TaNbAg2O6 (R3): the biaxial strain in the (0001) plane at which a target density is reached

This page records a search for the biaxial strain in the (0001) plane that gives TaNbAg2O6 (R3) a density of 7.98 g/cm³, within 0.01 g/cm³. All runs were made with PBEsol in VASP. No settings other than -2, -1, 0, +1 and +2 % are accessible for the runs.

The search is started at 0 %, where 8.12 g/cm³ results. It is known that stretching a crystal usually lowers its density. With the current value too high, the search was therefore moved to +1 %, which gave 8.05 g/cm³.

A straight line through the last two runs reaches the target at about +2.0 %. The nearest available setting, +2 %, gives 7.98 g/cm³. The result lies close enough to the target, and no further runs are needed. In total, three runs were made.